The task is to identify which of 10 crystals of space group P3m1 has a minimum optical phonon frequency of 136.76 cm⁻¹, within 4.00 cm⁻¹. The minimum optical phonon frequency is calculated for one candidate at a time with r2SCAN in the unnamed code.

The candidates and their volume per atom, as obtained in earlier calculations, are listed in the table below.

```
candidate   volume per atom (Å³)
AlIn3P4                    24.39
Si4GeC5                    10.64
Mg2ZnCdSe4                 26.04
InCuPd2                    15.88
AlGaBN3                     9.27
AlIn2P3                    23.93
HfWC                       14.00
TaWN                       12.77
Al5InSb6                   30.36
GaInB2N4                    9.50
```

Previous results for crystals of space group P3m1 suggest that a larger volume per atom is mostly accompanied by a lower minimum optical phonon frequency. The next candidate is chosen on this basis.

A first calculation, for AlIn3P4, gives 47.58 cm⁻¹. With the result too low, a candidate with a smaller volume per atom is selected, namely AlGaBN3 at 9.27 Å³. It yields 146.50 cm⁻¹. A straight line through the last two results puts the target at a volume per atom of about 10.76 Å³. Of the remaining candidates, Si4GeC5 comes nearest (10.64 Å³), and it gives 138.32 cm⁻¹. The search is therefore complete, with this crystal as the result after three runs.